This search looks for the share of Cl replaced by F at which the density of NaCl (rock salt) equals 2.68 g/cm³, to within 0.03 g/cm³. All runs are done with PET-OMat-S in UPET. Runs can only be done at 0, 25, 50, 75 and 100 %.

At 25 %, the first value is 2.14 g/cm³. The result is too low, but a single run does not show the direction. The next run, at 0 %, gives 2.10 g/cm³. The direction was wrong. Going to the other side, at 50 %, the calculation gives 2.22 g/cm³. The direction was right, but the step was too short. Going further to 75 % gives 2.38 g/cm³. The target is still ahead in the same direction. The next run is at 100 %. It gives 2.70 g/cm³. This result is close enough to the target, so no further run is needed. Interpolated between the runs, 2.68 g/cm³ itself lies at about 98.4 %.

All runs are collected here in the order they were carried out.

| share replaced (%) | density (g/cm³) |
|---|---|
| 25 | 2.14 |
| 0 | 2.10 |
| 50 | 2.22 |
| 75 | 2.38 |
| 100 | 2.70 |